A search of crystals of three elements for a given density of states near the Fermi level

Which of the 10 crystals of three elements has a density of states near the Fermi level of 0.119 states/eV per atom? A result within 0.010 states/eV per atom is accepted, and the density of states near the Fermi level is obtained for each candidate separately from PBEsol+D3(BJ) calculations in GPAW. The geometries were taken from an earlier relaxation carried out with PBE.

Values of mean atomic mass, already available for all candidates, are listed here.

\begin{tabular}{lrr}
\hline
candidate & structure & mean atomic mass (u) \\
\hline
BeGeAs2 & R3m & 57.9 \\
ZnSn3O4 & Pm-3m & 60.7 \\
CaAl2Ge2 & P-3m1 & 47.9 \\
BePbAs2 & R3m & 91.5 \\
InAuP2 & P-4m2 & 93.4 \\
Mg2AgAu & Heusler & 88.4 \\
SrCuO2 & Cmcm & 45.8 \\
Ga3Ag3Sn2 & Pmm2 & 96.3 \\
Cd2AgAu & Heusler & 132.4 \\
In2Au3Bi & C2/m & 171.6 \\
\hline
\end{tabular}

Earlier results for crystals of three elements show that those with a higher mean atomic mass mostly have a higher density of states near the Fermi level. This is used to guide the choice of the next candidate.

In2Au3Bi is calculated first. The result is 0.396 states/eV per atom. As the result is too high, ZnSn3O4 is taken next, its mean atomic mass of 60.7 u being lower. The calculation gives 0.241 states/eV per atom. This is too high, so a crystal with a lower mean atomic mass is taken next: CaAl2Ge2, whose mean atomic mass is 47.9 u. It gives 0.114 states/eV per atom. This crystal is therefore the one sought, and the search is ended.